Among 12 crystals of space group C2/m, which one has a shear modulus of 89 GPa, within 5 GPa? PET-OMat-S calculations in UPET are run for one candidate at a time.

Volume per atom for each candidate, from earlier calculations:

| candidate | volume per atom (Å³) |
|---|---|
| FeNi4 | 10.937 |
| FeNiB8 | 7.548 |
| TaW2Mo | 16.501 |
| Zr3CN2 | 12.440 |
| NaLiS2 | 19.233 |
| AuPd3Sn4 | 21.376 |
| Mg2CdC3N6 | 11.993 |
| Ni2Mo3 | 13.713 |
| Ir3RuSi8 | 15.607 |
| HfTiN2 | 10.774 |
| Cu3Au4PdSn4 | 18.910 |
| CoNi5 | 10.769 |

For crystals of space group C2/m, earlier results indicate that the shear modulus is mostly lower where the volume per atom is larger. The search uses this to decide which candidate to try.

Starting with Ir3RuSi8 gives a shear modulus of 46 GPa. Too low, so the search moves to a smaller volume per atom. Mg2CdC3N6 has 11.993 Å³ and gives 33 GPa. The result for Mg2CdC3N6 moved away from the target, against the rule of thumb. So the volume per atom is not all that counts. The search goes on. To raise the result, FeNiB8 is chosen for its smaller volume per atom of 7.548 Å³. It gives 124 GPa. The last two results, joined by a straight line, point to a volume per atom of about 9.258 Å³. CoNi5, at 10.769 Å³, is the closest left. It gives 98 GPa. That is too high. So the next candidate has a larger volume per atom: FeNi4, with 10.937 Å³. It gives 92 GPa. This crystal meets the target. Done.